For Ge2Sb2Te5 (Cm), we ask which strain along [001] under uniaxial stress gives a volume per atom of 32.385 Å³, with a tolerance of 0.030 Å³, and answer it with PBE runs in VASP. Runs can be performed at 0, +1, +2 and +3 %, but not at any intermediate setting.

We start at +3 %, which gives 32.812 Å³.

Given that stretching a crystal usually gives it more volume, we step from a result that is too high to +1 %. There we find 32.388 Å³. The result falls within the tolerance, and no further runs are needed.